Here we search 10 crystals of space group P-43m for one whose mean nearest-neighbour distance comes to 2.82 Å within 0.02 Å. Calculations with TM in VASP are run for one candidate at a time. To guide the search, we can use the mean atomic mass of each candidate, which is already known and given in the table.

```
candidate,mean atomic mass (u)
Mg3CdTe4,86.97
Zn3HgTe4,113.39
Mg3ZnTe4,81.09
Zn3PbTe4,114.22
ZnPb3Te4,149.67
Si4Ge3C,42.78
Mg3BeTe4,74.04
Ca4H7F,15.53
Cu3AsSe4,72.68
Cu3PSe4,67.19
```

For crystals of space group P-43m, earlier results show that the mean atomic mass and the mean nearest-neighbour distance mostly rise together, so that a higher mean atomic mass goes with a larger mean nearest-neighbour distance. We used this trend to pick the next candidate.

Our first choice is Cu3PSe4, with a calculated mean nearest-neighbour distance of 2.34 Å. That is too low. The next candidate should have a higher mean atomic mass, so we choose ZnPb3Te4, with 149.67 u, and obtain 2.83 Å. That matches the target of 2.82 Å, and so this crystal is the one sought. The search took two runs in total.